Finding the right biaxial strain in the (10-10) plane for the density of Ti2SiC (R-3m)

Our aim was to tune the biaxial strain in the (10-10) plane until the density of Ti2SiC (R-3m) came within 0.01 g/cm³ of 4.47 g/cm³. All runs were done in the unnamed plane-wave code with PBEsol. Our choice was restricted to the settings we could actually run, which were -0.75, 0, +0.75 and +1.5 %.

At 0 %, the result is 4.43 g/cm³.

So far the value is too low. We know that stretching a crystal usually lowers its density, so the next step was -0.75 %, which gave 4.47 g/cm³.

This is close enough to 4.47 g/cm³, and we are done after two runs.